We seek, among 10 crystals that contain chromium, a crystal whose net spin moment per atom equals 0.840 μB to within 0.020 μB. Each candidate is computed in turn with AM05 in VASP 6.6.1.

For each candidate, the volume per atom from earlier calculations is shown below.

\begin{tabular}{lr}
\hline
candidate & volume per atom (Å³) \\
\hline
TaCrCN (R3m) & 9.758 \\
CrReO4 (P-43m) & 13.723 \\
TaCrN2 (P4/mmm) & 9.641 \\
CrSi (P6\_3/mmc) & 16.485 \\
ZrCrN2 (P-6m2) & 10.006 \\
CrInCN (P4/mmm) & 11.140 \\
LaCrO3 (cubic perovskite) & 11.443 \\
CrWN2 (Imm2) & 9.075 \\
CrSi (zinc blende) & 19.565 \\
CrSi (CsCl type) & 11.432 \\
\hline
\end{tabular}

Among crystals that contain chromium, a larger volume per atom has mostly gone with a larger net spin moment per atom in earlier results. The choice of candidates follows this trend. For LaCrO3, the first candidate, the calculated net spin moment per atom is 0.598 μB. A larger volume per atom is needed, and CrReO4 (13.723 Å³) is calculated next, returning 0.801 μB. Since the value is too low, CrSi (P6_3/mmc) is tried next, having a larger volume per atom of 16.485 Å³. It yields 0.831 μB. Matching the target of 0.840 μB, this crystal is the one sought, found after three runs.